**Adjusting biaxial strain in the (010) plane to reach a chosen volume per atom in Bi2Se3 (Pnma)**

The aim of this search is to find the biaxial strain in the (010) plane at which the volume per atom of Bi2Se3 (Pnma) reaches 26.6 Å³, within 0.1 Å³. Each setting is checked by a calculation with PBE+D3(BJ) in VASP. Calculations are limited to a fixed set of settings, namely -2.4, -1.6, -0.8 and 0 %.

The first run, at 0 %, gives 27.4 Å³. The value obtained so far is too high. Because stretching a crystal usually gives it more volume, the search moves to -1.6 %, which gives 26.9 Å³.

Following a straight line through the previous two runs, the target should lie near -2.56 %. The nearest setting that can be used is -2.4 %, and it yields 26.6 Å³. The result is within the tolerance, so the workflow accepts it and stops the search.

For reference, the runs described so far are listed below in the order in which they were performed.

| strain (%) | volume per atom (Å³) |
|---|---|
| 0 | 27.4 |
| -1.6 | 26.9 |
| -2.4 | 26.6 |